### Searching crystals that contain aluminium for a wanted mean nearest-neighbour distance

Question: which of these 15 crystals that contain aluminium reaches a mean nearest-neighbour distance of 2.08 Å, within 0.03 Å? We answer it with SevenNet-0 in SevenNet, one candidate per run.

The table below lists the known mean atomic mass of each candidate.

| candidate | structure | mean atomic mass (u) |
|---|---|---|
| Al2O3 | R-3 | 20 |
| AlInCu2O4 | C2/m | 42 |
| Al2InBSb2P2 | Pmm2 | 61 |
| Al3CoPtRh | P4mm | 73 |
| La2ScAlO6 | P4/mbm | 45 |
| Al3Cu4 | I4/mmm | 48 |
| Sc2AlGaO6 | R3 | 28 |
| Zn3AlAg3Sn | Pm | 83 |
| AlBN2 | R3m | 16 |
| LaYAl2O6 | I-42m | 38 |
| Al2BiP | P3m1 | 73 |
| AlB4As4N | R3m | 38 |
| Al3GaIn2P6 | P31m | 47 |
| LuAlO3 | R-3 | 50 |
| AlGa3P4 | R3m | 45 |

This rule holds for crystals that contain aluminium in earlier results: if the mean atomic mass is higher, the mean nearest-neighbour distance is mostly larger too. It guides the search.

For AlB4As4N, the first candidate, the mean nearest-neighbour distance is 1.95 Å. The result is too low. Next comes a crystal with a higher mean atomic mass. We take La2ScAlO6 (45 u) and get 2.07 Å. The search ends here, after two runs. This is the crystal we looked for.